So we have 12 crystals that contain aluminium to pick from. Target band gap: 3.356 eV, tolerance 0.100 eV. Calculations are PBE in Quantum ESPRESSO 7.5, one crystal at a time. Earlier calculations gave the volume per atom for every candidate. The table lists them.

| candidate | structure | volume per atom (Å³) |
|---|---|---|
| Al2Pt | P4/mmm | 17.8 |
| AlGaO3 | R3c | 9.4 |
| YAl2BN4 | Pm | 12.3 |
| Y2AlBiO6 | Fm-3m | 13.5 |
| Al3Ga2As3P2 | Cm | 22.5 |
| Al2InSbAs2 | Cm | 27.5 |
| AlN | zinc blende | 10.7 |
| Sc2AlInN4 | Pmmm | 11.2 |
| AlCoNiCu | F-43m | 11.7 |
| AlIn5As6 | Immm | 24.5 |
| TaAlO4 | I-4m2 | 11.7 |
| YAlSi2O7 | C2 | 11.2 |

For crystals that contain aluminium, a larger volume per atom mostly goes with a smaller band gap. That is what earlier results show. So it guides our choice.

1. The first run is Al2Pt, and it gives 0.000 eV.
2. The value is too low, so we move to a smaller volume per atom. We take AlGaO3 (9.4 Å³) and get 3.647 eV.
3. From the last two points, a straight line gives a volume per atom of roughly 10.1 Å³. AlN is closest among the rest, at 10.7 Å³. We get 3.309 eV.

That matches 3.356 eV. This is the one. It took three runs.